**Target electron affinity among films that contain phosphorus**

Search over 10 films that contain phosphorus for an electron affinity of 4.0 eV within 0.1 eV. Method: PBE in GPAW 26.7.0 with local orbitals, one candidate per run.

Each candidate's band gap, taken from earlier calculations, is listed below.

```
candidate          crystal structure                   film  band gap (eV)
In6BiSb3P2(11-20)                  –  7 Å, P at the surface            0.4
ScPO4(110)                  I4_1/amd                  4.7 Å            3.9
InP(11-20)                  wurtzite                 14.7 Å            1.1
CdSnBiP(11-20)                   R3m                  8.9 Å            0.5
TaPO(010)                     P2_1/c                  5.7 Å            0.1
ZnGeAsP(11-20)                   R3m                  8.0 Å            0.3
Al2AsP(11-20)                   P3m1                  7.9 Å            1.9
AlInSbP(11-20)                  P3m1                  6.5 Å            0.8
AlIn2AsP2(100)                  Imm2                  4.2 Å            2.0
LiBeP(100)                    P4/nmm                  9.0 Å            1.6
```

Guide: for films that contain phosphorus, earlier results show a smaller electron affinity mostly where the band gap is larger.

TaPO(010) comes first and yields 4.7 eV.

Too high. Next is LiBeP(100), whose band gap is larger (1.6 eV). Result: 2.7 eV.

A straight line through the last two results puts the target at a band gap of about 0.6 eV. Nearest among those left is CdSnBiP(11-20) (0.5 eV), which gives 4.1 eV.

This is the crystal sought. The search took three runs.